The question to be answered is at which biaxial strain in the (010) plane the Fermi velocity of TiW (Cmmm) reaches 3.935 ×10⁵ m/s, within 0.010 ×10⁵ m/s. It is answered by calculations with TPSS in Quantum ESPRESSO. All structures used here had been relaxed beforehand, with PBE. Calculations can be carried out at the following settings only: -0.8, 0, +0.8 and +1.6 %.

At 0 %, the calculation yields 4.002 ×10⁵ m/s. The value exceeds the target, but one run does not show which way to go. A further run at -0.8 % is made, and 4.066 ×10⁵ m/s is obtained. A straight-line estimate from the last two runs gives approximately +0.84 %. The nearest possible setting, +0.8 %, is taken, and a value of 3.939 ×10⁵ m/s results. The result agrees with the target within the tolerance, so the search is stopped after three runs.